The question is which of 13 crystals that contain carbon reaches a longitudinal speed of sound of 7.1 km/s within 0.1 km/s. Calculations with PET-OMat-S in UPET address one candidate at a time.

Earlier calculations give the following values of volume per atom for the candidates.

```
candidate    structure  volume per atom (Å³)
TaNb5C2N4           Cm                 11.89
HfCrAlC         P6_3mc                 13.89
TaC          rock salt                 11.22
Ti8CN7            Cmmm                  9.69
TaVWC2             R3m                 11.60
Zr2BC             R-3m                 13.83
Zr2HfCN2          C2/m                 12.30
TiNb4CN4          C2/m                 10.89
HfTi2CN2         P-3m1                 10.60
Si4GeSn2C5        P3m1                 13.96
Zr4CN3          I4/mmm                 12.37
TiTa4NbC4         C2/m                 12.75
Y2Re4SiGeC2       Amm2                 16.01
```

Earlier results for crystals that contain carbon show that those with a larger volume per atom mostly have a lower longitudinal speed of sound. This guides the choice of candidates.

First candidate: Zr4CN3. Its longitudinal speed of sound is 7.8 km/s. Above target. Zr2BC, whose volume per atom is larger at 13.83 Å³, gives 7.1 km/s. This crystal matches the target of 7.1 km/s. The search ends after two runs.